### Search over share of B replaced by Si for a target lattice parameter a of AlBAs2 (P-4m2)

At which share of B replaced by Si does the lattice parameter a of AlBAs2 (P-4m2) come to 3.738 Å, within 0.005 Å? Runs with PBE in the unnamed plane-wave code were made to find out. The set of settings was fixed in advance at 0, 6.25, 12.5 and 25 %, so runs could be made at these values only.

The first run, at 25 %, gave 3.788 Å. With the first run already at the end of the available settings and its result too high, only one side was left to search. The run at 6.25 % followed and gave 3.710 Å. From the last two runs, a linear estimate pointed to about 13.0 %. At 12.5 %, the nearest setting available, the result was 3.737 Å. With this the target was reached within the tolerance. The search took three runs in total.